### Finding the biaxial strain in the (0001) plane that gives Mg (hcp) the right density

To settle which biaxial strain in the (0001) plane yields a density of 1.764 g/cm³ for Mg (hcp), within 0.005 g/cm³, a series of PET-OMAD-S calculations was run in UPET. Runs are available at -2, -1, 0, +1 and +2 % and at no other settings.

To begin with, a run at 0 % gives 1.801 g/cm³. So far the result is too high. Physics offers a guide here: stretching a crystal usually lowers its density. Following that hint, the next run uses +2 % and yields 1.750 g/cm³.

A straight line through the last two runs reaches the target at about +1.5 %. The nearest available setting is +1 %, which gives 1.775 g/cm³. No available setting delivers the target of 1.764 g/cm³ within the tolerance. It lies between the results of the neighbouring settings +1 % and +2 %, of which +1 % is closer at 1.775 g/cm³. Drawing a straight line between those two results suggests the target would be met at around +1.4 %.